**Determination of the biaxial strain in the (001) plane at which SnO2 (rutile) attains a specified density**

For SnO2 (rutile), runs with r2SCAN in VASP were used to locate the biaxial strain in the (001) plane that gives a density of 7.113 g/cm³ ± 0.010 g/cm³. Calculations are available only at the following settings: -2.4, -1.6, -0.8 and 0 %.

A first calculation at 0 % gives 6.902 g/cm³. As stretching a crystal usually lowers its density, and the value obtained so far was too low, the search continued with -0.8 %. The result was 6.973 g/cm³. A straight line through the last two runs reaches the target at about -2.38 %. The nearest available setting is -2.4 %, which gives 7.113 g/cm³. The search therefore ends, having required three runs in total.

The table below summarises the runs described above, listed in the sequence in which they were made.

| strain (%) | density (g/cm³) |
|---|---|
| 0 | 6.902 |
| -0.8 | 6.973 |
| -2.4 | 7.113 |